## Identifying a crystal with a prescribed defect formation energy among silicon vacancies

Among 8 silicon vacancies, one with a defect formation energy of 8.010 eV within 0.300 eV is sought. Candidates are calculated one after the other with SevenNet-0 using SevenNet. The outward shift of the neighbours of each candidate is known from earlier calculations and is listed in the following table.

| candidate | crystal structure | defect | mean outward shift of neighbours (Å) |
|---|---|---|---|
| Si4SnC5 | P3m1 | Si vacancy (site 4 of 4), cell of 29 atoms | 0.2 |
| SiGe7 | Amm2 | Si vacancy, cell of 31 atoms | -0.3 |
| Si2GeSn3N8 | Pm | Si vacancy (site 2 of 2), cell of 27 atoms | 0.2 |
| SiGe4 | Imma | Si vacancy, cell of 29 atoms | -0.3 |
| Y3Si2F | P-4m2 | Si vacancy, cell of 23 atoms | -0.1 |
| Si3Ge2SnN8 | Pm | Si vacancy (site 1 of 3), cell of 27 atoms | 0.4 |
| Ni8Si3Ge | Pm | Si vacancy (site 3 of 3), cell of 23 atoms | 0.0 |
| SrSi2 | I4_1/amd | Si vacancy, cell of 29 atoms | 0.1 |

The choice of candidates draws on earlier results for silicon vacancies, which indicate that a larger outward shift of the neighbours mostly goes together with a higher defect formation energy.

The first candidate is the Si vacancy in SiGe4, with a defect formation energy of 1.825 eV. Since the result falls short of the target, the next candidate is chosen with a larger outward shift of the neighbours. This is the Si vacancy in Ni8Si3Ge, with an outward shift of the neighbours of 0.0 Å, and its calculation yields 2.257 eV. To raise the result, a candidate with a larger outward shift of the neighbours is selected, namely the Si vacancy in Si4SnC5 (0.2 Å). It yields 7.930 eV. This crystal is therefore the one that was sought, and the search ends after three runs.